Using PET-MAD-S 1.6 in UPET, we calculate the mean nearest-neighbour distance of 12 crystals of the WC type one by one until one reaches 2.049 Å within 0.040 Å. The candidates and their known mean atomic masses are listed below.

| candidate | mean atomic mass (u) |
|---|---|
| SrLa | 113.27 |
| VN | 32.47 |
| AlN | 20.49 |
| CuRu | 82.31 |
| HfTi | 113.18 |
| InN | 64.41 |
| TiV | 49.40 |
| ZrAl | 59.10 |
| NbN | 53.46 |
| TaN | 97.48 |
| WN | 98.92 |
| RhRu | 101.99 |

Earlier results show that for crystals of the WC type the mean atomic mass and the mean nearest-neighbour distance mostly rise together: a higher mean atomic mass, a larger mean nearest-neighbour distance. The choice follows this rule. The first candidate is HfTi, with a mean nearest-neighbour distance of 3.018 Å. Above target. The next candidate, NbN, has a lower mean atomic mass of 53.46 u and gives 2.237 Å. The last two results, joined by a straight line, point to a mean atomic mass near 39.08 u. Among those left, VN at 32.47 u is closest, and it gives 2.058 Å. At 2.058 Å, VN meets the target after three runs.